A search among crystals that contain carbon for a chosen shear modulus

Using MACE-MPA-0 in MACE 0.3.16, I calculated the shear modulus for one candidate at a time, to find which of 10 crystals that contain carbon reaches 92.6 GPa within 7.0 GPa.

As a starting point, here are the volumes per atom of the candidates from earlier calculations.

\begin{tabular}{lrr}
\hline
candidate & structure & volume per atom (Å³) \\
\hline
MnCrB7C & Pm & 7.3 \\
Ta3W3C5 & Cm & 11.6 \\
Hf2Ti2NbC5 & Imm2 & 11.4 \\
AlGa7C2O8 & P1 & 13.9 \\
SiGe3C2S2O2 & P1 & 17.3 \\
HfNbC2 & P4/mmm & 12.0 \\
Si4Ge2SnC & Cm & 20.1 \\
ZrSnC2 & P-4m2 & 16.3 \\
TiTa3VC5 & I4mm & 10.6 \\
HfTiWC2 & R3m & 12.4 \\
\hline
\end{tabular}

The search was guided by a trend seen in earlier results for crystals that contain carbon, namely that a larger volume per atom mostly comes with a lower shear modulus. Starting with MnCrB7C, I obtained a shear modulus of 190.7 GPa. To bring the value down, the next crystal needed a larger volume per atom. I took HfNbC2, with 12.0 Å³, and the result was 197.0 GPa. The result for HfNbC2 moved away from the target, against the rule of thumb, so the volume per atom is evidently not all that counts. I continued the search nonetheless. To bring the value down, the next crystal needed a larger volume per atom. I took SiGe3C2S2O2, with 17.3 Å³, and the result was 31.2 GPa. A linear estimate from the last two results gives a volume per atom of about 15.3 Å³. The closest remaining candidate is ZrSnC2, with 16.3 Å³, which gave 23.7 GPa. Against the rule of thumb, ZrSnC2 took the value away from the target, which shows that the volume per atom is not all that counts. The search continued from there. To bring the value up, the next crystal needed a smaller volume per atom. I took HfTiWC2, with 12.4 Å³, and the result was 95.9 GPa. The target is met by HfTiWC2, at 95.9 GPa, after five runs in all.